Which of the films that contain indium has the ionisation energy I want?

I had 13 films that contain indium and wanted one with an ionisation energy of 4.83 eV, give or take 0.05 eV. Using PBEsol in GPAW 26.7.0, I calculated the ionisation energy for one candidate after another.

I started from earlier calculations, which provide the band gap of every candidate, as listed below.

```
candidate          crystal structure                    film  band gap (eV)
TaInO4(001)                        –   8 Å, O at the surface           2.60
Ga2InSbAs2(11-20)               P3m1                   4.2 Å           1.32
ScAl2InO6(10-10)               P-3m1                  11.2 Å           1.91
GaInAsN(11-20)                     –  7 Å, As at the surface           0.20
In3SbAsP(100)                   Imm2                   8.7 Å           0.64
Al2In2BAs5(010)                   Cm                   7.9 Å           0.84
GaIn3Sb2As2(010)                  Cm                   4.4 Å           1.23
Ga3In2As5(100)                    C2                  18.5 Å           0.86
InI(001)                        Cmcm                  11.7 Å           1.43
InCuSeS(11-20)                  P3m1                   8.0 Å           0.56
InCuO2(11-20)               P6_3/mmc                   8.3 Å           0.28
InBi(110)                zinc blende                   4.8 Å           0.75
In3AsN2(100)                    Imm2                   3.7 Å           1.42
```

Earlier results for films that contain indium show that those with a larger band gap mostly have a higher ionisation energy, and I used this to guide my choice. I started with Ga2InSbAs2(11-20), which gives 5.08 eV. That is too high, so next comes a crystal with a smaller band gap: Ga3In2As5(100), with 0.86 eV. It gives 4.77 eV. The result is below the target, so I picked GaIn3Sb2As2(010), whose band gap is larger at 1.23 eV. It gives 4.97 eV. The window I ended up with runs from 0.86 eV to 1.23 eV. That is where the band gap of the crystal I wanted ought to fall, given the rule I followed and the numbers from three runs. But none of the candidates I had yet to try has a band gap inside it. The closest was Ga3In2As5(100), at 4.77 eV.